### Adjusting biaxial strain in the (001) plane to obtain a given mean nearest-neighbour distance for Cu2SnS3 (Cc)

At which biaxial strain in the (001) plane does the mean nearest-neighbour distance of Cu2SnS3 (Cc) reach 2.317 Å, within 0.001 Å? Calculations with PBE in VASP are used to answer this. Calculations are available at -3, -2, -1 and 0 % and at no other settings.

Starting at 0 % gives a value of 2.337 Å.

The value so far is too high. Since stretching a crystal usually moves its atoms apart, the next setting is -2 %, which gives 2.317 Å.

The target of 2.317 Å is thereby met within the tolerance, after two runs in all.